## On the biaxial strain in the (001) plane required for a given in-plane stress in MgCo3Ni3Sn6 (Cmm2)

The aim is to find the biaxial strain in the (001) plane at which MgCo3Ni3Sn6 (Cmm2) has an in-plane stress of 3.9 GPa, to within 0.4 GPa. Calculations were carried out with PBEsol in VASP. Calculations are available only at -1.6, -0.8, +0.8 and +1.6 %.

Starting at +0.8 %, the calculation returns 2.0 GPa. The result up to this point is too low. Given that more stretching needs more tensile stress, the setting +1.6 % is taken next, and it gives 3.8 GPa. The tolerance is satisfied with this run, which concludes the search after two runs.